Suppose a median optical transition energy of 11.1 eV is required, within 0.1 eV. Which of 13 crystals that contain nitrogen provides it? We calculate candidates one at a time, using VASP 6.6.1 with HSE06.

For each candidate, the band gap from earlier calculations is listed here.

| candidate | structure | band gap (eV) |
|---|---|---|
| ScN | zinc blende | 3.642 |
| SiC2N4 | Pn-3m | 5.586 |
| Al3B3SbP2N3 | P31m | 1.329 |
| ScB3N4 | P-43m | 4.236 |
| Sc3Ga5N8 | I-4m2 | 3.381 |
| Sc3GaN4 | P-43m | 3.294 |
| ZnSiN2 | Pna2_1 | 4.836 |
| Mg2PN3 | Cmc2_1 | 5.131 |
| SiN2 | Pa-3 | 6.890 |
| Mg3BN3 | P4/mmm | 1.323 |
| ScGa3N4 | P-43m | 3.695 |
| Si5SnN8 | Pm | 4.646 |
| GaN | zinc blende | 3.057 |

Earlier results for crystals that contain nitrogen show that those with a larger band gap mostly have a higher median optical transition energy. This guides the choice of the next candidate. The first candidate is ZnSiN2, whose median optical transition energy comes out as 10.7 eV. To bring the value up, the next candidate has a larger band gap: Mg2PN3 (5.131 eV). It returns 11.0 eV. That result matches the target of 11.1 eV, and the search stops after two runs.